Task: among 13 crystals of space group P4/mmm, find one with an elastic constant C13 of 170.20 GPa, within 6.00 GPa. I compute one candidate at a time, using PBEsol in the unnamed code.

Each candidate's formation energy, taken from earlier calculations, is shown below.

```
candidate,formation energy (eV/atom)
MgZr2P3Cl,-1.0744
Al5PtW2,-0.1509
SrAgO2,-1.5519
Mn6AlAgC2,-0.0668
MgZn2Cu,-0.0658
Li5TiAs2N,-0.7475
AlRh2Mo,-0.6255
Lu5Y2GaN8,-1.6200
CuIr,0.2893
Ti2Al5Ru,-0.3470
NbAlCu2,-0.1361
TiAl2Pt,-0.7108
AgRh3,0.1372
```

My choice follows earlier results for crystals of space group P4/mmm, in which the elastic constant C13 is mostly higher where the formation energy is higher.

I begin with CuIr and get an elastic constant C13 of 226.20 GPa.

Too high. Moving to a lower formation energy, the next choice is Ti2Al5Ru (-0.3470 eV/atom), which yields 98.29 GPa.

Linear estimate: the target lies near a formation energy of 0.0107 eV/atom. The closest remaining candidate is MgZn2Cu (-0.0658 eV/atom), which gives 73.47 GPa.

The result for MgZn2Cu moved away from the target, against the rule of thumb. So the formation energy is not all that counts. I continue. To bring the value up, the next choice has a higher formation energy: AgRh3, at 0.1372 eV/atom, giving 169.48 GPa.

So this is the one, and I stop here.